Screening films with (11-20) faces for a chosen surface energy

The search covers 10 films with (11-20) faces, looking for a surface energy of 1.59 J/m² within 0.04 J/m², and each candidate is calculated individually with PET-OMat-S+D3(BJ) in UPET. The table below lists the mean nearest-neighbour distance for each candidate, taken from earlier calculations.

```
candidate        crystal structure   film  mean nearest-neighbour distance (Å)
Al2SbAs(11-20)                 R3m  6.3 Å                                 2.50
Zn2SeS(11-20)                  R3m  4.0 Å                                 2.30
GaInN2(11-20)                  R3m  6.8 Å                                 1.96
Cd3TeSeS(11-20)               P3m1  4.3 Å                                 2.58
CdHgS2(11-20)                 P3m1  8.3 Å                                 2.50
ZnCdSe2(11-20)                 R3m  8.4 Å                                 2.48
LiScS2(11-20)                 R-3m  5.5 Å                                 2.45
ZnSe(11-20)               wurtzite  8.1 Å                                 2.41
CaBe2As2(11-20)              P-3m1  5.8 Å                                 2.35
In2AsP(11-20)                  R3m  8.6 Å                                 2.57
```

Earlier results for films with (11-20) faces show that those with a larger mean nearest-neighbour distance mostly have a lower surface energy, which helps guide the choice of the next candidate.

First up is ZnCdSe2(11-20), with a result of 0.44 J/m². That is too low, so the next candidate should have a mean nearest-neighbour distance that is smaller: GaInN2(11-20), with 1.96 Å. It gives 1.61 J/m². This is the one we were after, which ends the search after two runs.